The aim was a maximum zone-centre phonon frequency without LO shift of 302.29 cm⁻¹ for SnSeS (P3m1), with a tolerance of 2.00 cm⁻¹, reached by varying the biaxial strain in the (0001) plane. All runs were done in the unnamed code at the PBE+D3(BJ) level. Runs were available for -2.4, -1.2, 0, +1.2 and +2.4 %, and only for these.

At -1.2 %, the starting point, the result was 314.14 cm⁻¹. Since the result was too high and a single run gave no direction, a second run followed at -2.4 %. The result was 322.33 cm⁻¹. A straight line through the last two runs reached the target at about +0.5 %. The nearest available setting was 0 %, which gave 305.83 cm⁻¹. Since the last step had not gone far enough, the search continued to +2.4 %. The result was 288.70 cm⁻¹. The target was enclosed by the runs at 0 % and +2.4 %. The next run, at +1.2 %, lay between them and gave 297.36 cm⁻¹. The search ended without a setting within the tolerance. Settings 0 % and +1.2 %, which were neighbours, gave results on either side of 302.29 cm⁻¹. 0 % came closest with 305.83 cm⁻¹. Linear interpolation between them placed the target at about +0.5 %.

All runs are collected in the table below, in the sequence in which they were performed.

\begin{tabular}{lr}
\hline
strain (\%) & max. phonon at Γ, no LO shift (cm⁻¹) \\
\hline
-1.2 & 314.14 \\
-2.4 & 322.33 \\
0 & 305.83 \\
2.4 & 288.70 \\
1.2 & 297.36 \\
\hline
\end{tabular}